# Finding the biaxial strain in the (001) plane that gives Na2La2Si3O10 (I4/mmm) a chosen band gap

Here the biaxial strain in the (001) plane serves as the setting to be tuned. The goal is a band gap of 4.70 eV for Na2La2Si3O10 (I4/mmm), within 0.03 eV, as calculated with B3LYP in the unnamed plane-wave code. Before these calculations, all structures were relaxed with r2SCAN. The available runs cover the settings -2.4, -1.6, -0.8 and 0 %. No other setting can be run.

The first run, at 0 %, gives 4.83 eV. The first run was made at an extreme setting. Its result was too high. This left only the settings on one side as candidates. The next choice was -0.8 %, which gave 4.70 eV. This result lies within the tolerance, so the search ends here.